The task is to find the strain along [111] under uniaxial stress at which Cu (fcc) has a Drude plasma energy of 9.153 eV, to within 0.004 eV. Calculations with PBE+D3, run in VASP, are used for this. Calculations are available only at the following settings: 0, +1, +2 and +3 %.

We begin at +1 %, which yields 9.123 eV.

The value is too low. To learn which way it moves, a second run is made at 0 %, and the result is 9.154 eV. The target is reached within the tolerance after two runs, and the search ends here.